Screening crystals of 5 elements for a target volume per atom

This search covers 11 crystals of 5 elements. It seeks a volume per atom of 12.760 Å³ (tolerance 0.600 Å³) and calculates it with rVV10 in the unnamed code for one candidate at a time. The mean atomic mass of each candidate is already known:

\begin{tabular}{lrr}
\hline
candidate & structure & mean atomic mass (u) \\
\hline
AsH2C8SF3 & P-1 & 17.47 \\
H3C8NOF2 & P2\_1/c & 11.14 \\
Li3AlGa2Se3S3 & Cm & 43.36 \\
H17C20N2ClO4 & P1 & 8.75 \\
H2SeC6S2Br2 & P-1 & 29.00 \\
H2SeC6S2I2 & P-1 & 36.23 \\
ZnAlGaSiAs4 & I-4 & 61.23 \\
Ge6Sn2TeSe6S & Cm & 81.67 \\
H2SeC6S2Cl2 & P-1 & 22.16 \\
HgH4C3NCl2 & P-1 & 29.60 \\
W2Sn2Te3SeS4 & P3m1 & 99.59 \\
\hline
\end{tabular}

Earlier results for crystals of 5 elements show that those with a higher mean atomic mass mostly have a larger volume per atom. This guides the choice here. H2SeC6S2Cl2 is run first and yields 15.822 Å³. Too high. Next comes H17C20N2ClO4, with a lower mean atomic mass of 8.75 u, giving 9.661 Å³. The last two results, on a straight line, call for a mean atomic mass near 15.50 u. AsH2C8SF3 comes closest with 17.47 u and gives 12.553 Å³. This is the crystal that was sought, and the search ends.